The aim is a band gap of 3.85 eV for Sr2ZrHfO6 (P4/mmm), within 0.01 eV, by changing the pressure. Each setting was calculated with MS2, using VASP. The structures were not relaxed with the same method. That step had been done with r2SCAN beforehand. Keep in mind that we can only run the calculations at 0, 4, 8 and 16 GPa, so the answer has to be one of those settings.

A first run at 0 GPa gives 3.75 eV. Starting at an extreme setting has a useful consequence here: the value was too low, so every remaining candidate lies on the same side. The next run used 8 GPa and returned 3.85 eV. That is close enough to 3.85 eV, so no further runs were needed.